We want to find the share of Zn replaced by Mg at which Zn3HgSe2S2 (Cm) has a band gap of 0.974 eV, give or take 0.040 eV. The runs use PBE in VASP 6.6.1. For this question the available settings are 0, 33.3, 50, 83.3 and 100 %. Intermediate values cannot be run.

The first run, at 100 %, gives 1.458 eV.

Because the first run already sat at the end of the range and came out too high, every remaining setting lies on one side of it. We therefore continued with 50 % and obtained 1.097 eV.

Drawing a straight line through the last two results, we expect the target at about 33 %. The nearest setting we can use is 33.3 %, and it gives 0.989 eV.

This meets the target of 0.974 eV within the tolerance, so no further runs are needed.